The question here is which volume per atom brings the pressure of Si (bcc) to 17.5 GPa, within 0.5 GPa. I ran PBEsol in VASP to find it. The available runs cover 12.446, 12.538, 12.849, 14.254, 14.258, 14.277, 14.438, 14.443 and 15.388 Å³ and nothing in between.

Starting at 14.443 Å³, I obtain -1.1 GPa. At this point the value was too low, and it is known that a smaller volume means a higher pressure. Following that, I tried 14.258 Å³, which gave 0.2 GPa. A straight line through the last two runs reaches the target at about 11.796 Å³. The nearest setting available is 12.446 Å³, which gives 18.8 GPa. From a straight line through the last two runs I expect the target near 12.573 Å³, so I go to 12.538 Å³, the closest available. The result is 17.6 GPa. That is within the tolerance, so I ended the search here after four runs.

All runs described above are listed below in the order I made them.

<table>
<tr><th>volume per atom (Å³)</th><th>pressure (GPa)</th></tr>
<tr><td>14.443</td><td>-1.1</td></tr>
<tr><td>14.258</td><td>0.2</td></tr>
<tr><td>12.446</td><td>18.8</td></tr>
<tr><td>12.538</td><td>17.6</td></tr>
</table>